The question is at which biaxial strain in the (001) plane the strain normal to the plane of TaW6 (I4/mmm) reaches 1.7 %, within 0.2 %. We answer it with GFN1-xTB calculations in tblite. Keep in mind that the calculations are available at -1.5, -0.75, +0.75 and +1.5 % and at no other settings.

Starting at -0.75 %, we obtain 0.8 %. The current value is too low, and a crystal that is stretched in a plane usually gets thinner across it. This points to -1.5 % as the next setting. The run gives 1.6 %. Done after two runs: the setting -1.5 % gives 1.6 %, within tolerance.